## The density of crystals that contain nitrogen and the choice of a suitable crystal

Using SevenNet-l3i5 in SevenNet 0.13.0, the density is calculated for one candidate after another, in order to find which of 11 crystals that contain nitrogen reaches 4.17 g/cm³ within 0.10 g/cm³. The candidates are listed below together with their known mean atomic mass.

| candidate | mean atomic mass (u) |
|---|---|
| Sc3InN (Pm-3m) | 52.7 |
| InAlN2 (R-3m) | 42.5 |
| ScAl2N3 (Immm) | 23.5 |
| Ga3AlN4 (Pm) | 36.5 |
| TiWN2 (P-6) | 64.9 |
| Sc3Al2InN6 (Cm) | 32.3 |
| AlGa2P2N (Imm2) | 40.4 |
| In2PN (Pmc2_1) | 68.7 |
| GaSbN2 (P-4m2) | 54.9 |
| Sc3GaN4 (P-6m2) | 32.6 |
| AlN (P6_3/mmc) | 20.5 |

Earlier results for crystals that contain nitrogen show that those with a higher mean atomic mass mostly have a higher density. This guides the choice of candidates. The first crystal calculated is In2PN, with a result of 5.55 g/cm³. As the value exceeds the target, the next candidate should have a lower mean atomic mass. This is GaSbN2, at 54.9 u, which gives 6.18 g/cm³. The rule of thumb fails for GaSbN2, whose result moved away from the target. The mean atomic mass is thus not decisive on its own, and further candidates are calculated. To lower the result, the search moves to a lower mean atomic mass: Ga3AlN4, with 36.5 u, gives 5.30 g/cm³. Since the value is too high, a candidate with a lower mean atomic mass is chosen, namely Sc3Al2InN6 (32.3 u). The calculation gives 4.96 g/cm³. The last two results, joined by a straight line, point to a mean atomic mass of about 22.5 u. The nearest candidate left is ScAl2N3 (23.5 u), which gives 4.09 g/cm³. This lies within the tolerance, and the crystal is accordingly the one sought.